Which thickness of a film with (11-20) faces gives Hf3N2 (R-3m) a mean nearest-neighbour distance of 2.1671 Å? A deviation of up to 0.0020 Å is accepted. The mean nearest-neighbour distance is calculated with r2SCAN in the unnamed code. The choice of setting is limited to 6.4, 8, 9.6 and 11.2 Å.

A first calculation at 11.2 Å gives 2.1808 Å. The result is too high, and the first run sat at the edge of the range. So only one direction is left. Running 8 Å gives 2.1462 Å.

The results at 8 Å and 11.2 Å bracket the target. Next is 9.6 Å, which lies between them. It gives 2.1684 Å. That is within the tolerance, so no further run is needed. Total: three runs.